Finding a given effective electron mass among crystals of space group P2/m

Calculations with optB88-vdW in CP2K are used, one candidate at a time, to find which of 9 crystals of space group P2/m reaches an effective electron mass of 0.14 mₑ, allowing 0.02 mₑ.

Earlier calculations give the minimum direct gap of each candidate, as listed in the table below.

```
candidate     minimum direct gap (eV)
CaLuScTe2Se2                      0.6
Si3GeO8                           3.5
GeSn3O8                           0.4
ZnHgPb6S8                         0.9
Ti3GeO8                           1.5
YScAl2N4                          0.8
Hf3GeO8                           2.4
HfPtS4                            1.0
ZnHgPb6Te8                        0.4
```

Among crystals of space group P2/m, a larger minimum direct gap has generally gone together with a larger effective electron mass in earlier results, which helps to decide which candidate to try.

Starting with Si3GeO8, the calculation gives 0.44 mₑ.

Since the result lies above the target, the next candidate should have a smaller minimum direct gap. The crystal Hf3GeO8, with 2.4 eV, gives 0.56 mₑ.

For Hf3GeO8 the result departed from the target against expectation, showing that the minimum direct gap is only part of the picture. The search carries on from here. Since the result lies above the target, the next candidate should have a smaller minimum direct gap. The crystal GeSn3O8, with 0.4 eV, gives 0.14 mₑ.

This result lies within the tolerance, and the crystal is the one sought.